### Adjustment of biaxial strain in the (010) plane to obtain a prescribed mean nearest-neighbour distance for ZrSi (Cmcm)

For ZrSi (Cmcm), the biaxial strain in the (010) plane is varied until the mean nearest-neighbour distance comes within 0.0020 Å of 2.5184 Å, with each setting calculated in CP2K 2026.2 at the LDA level. The available settings are limited to -2.25, -1.5, -0.75 and 0 %, and no runs are possible at other values.

The initial setting is -1.5 %, for which the calculation gives 2.5334 Å. The value obtained so far is too high. Since stretching a crystal usually moves its atoms apart, the next run is made with -2.25 %, which gives 2.5197 Å. The target is thereby met within the tolerance, so no further runs are made.